## Which of the crystals of space group P3m1 that contain chlorine reaches the wanted volume per atom

Target: a volume per atom of 20.1 Å³ ± 0.5 Å³, among 10 crystals of space group P3m1 that contain chlorine. Each volume per atom is calculated individually with PET-OMat-S in UPET 0.3.1.

The table below lists the known mean atomic mass for every candidate.

| candidate | mean atomic mass (u) |
|---|---|
| Cd2AsCl | 83.8 |
| LiCuCl2 | 35.3 |
| CuAuCl2 | 82.9 |
| Cu2BrCl | 60.6 |
| Cs3BiSbCl9 | 74.9 |
| CdHgAsCl | 105.8 |
| Ag2BrCl | 82.8 |
| CuAgCl2 | 60.6 |
| Au2BrCl | 127.3 |
| Cd2SbCl | 95.5 |

In earlier results for crystals of space group P3m1 that contain chlorine, the volume per atom is mostly larger where the mean atomic mass is higher. The search relies on this within these crystals.

1. The first candidate is CdHgAsCl, with a volume per atom of 31.6 Å³.
2. Too high. The next candidate, Cu2BrCl, has a lower mean atomic mass of 60.6 u and gives 21.4 Å³.
3. That is too high, so a crystal with a lower mean atomic mass comes next: LiCuCl2, with a mean atomic mass of 35.3 u. It gives 20.2 Å³.

It is the crystal that was looked for, found after three runs.